**Adjusting the biaxial strain in the (0001) plane to reach a set density in Mn3CdTe4 (R3m)**

To establish the biaxial strain in the (0001) plane that gives Mn3CdTe4 (R3m) a density of 4.848 g/cm³ (tolerance 0.005 g/cm³), a series of SevenNet-0 calculations was performed with SevenNet 0.13.0. Runs are available at 0, +0.8, +1.6 and +2.4 % and at no other settings.

The first run was performed at 0 % and gave 4.917 g/cm³. The current result was too high, and given that stretching a crystal usually lowers its density, the appropriate next setting was +0.8 %. This run returned 4.880 g/cm³. A linear estimate based on the last two runs places the target near +1.49 %. We therefore calculated at +1.6 %, the closest available setting, and obtained 4.845 g/cm³. The result is within the tolerance, and no further runs were needed. In total the search took three runs.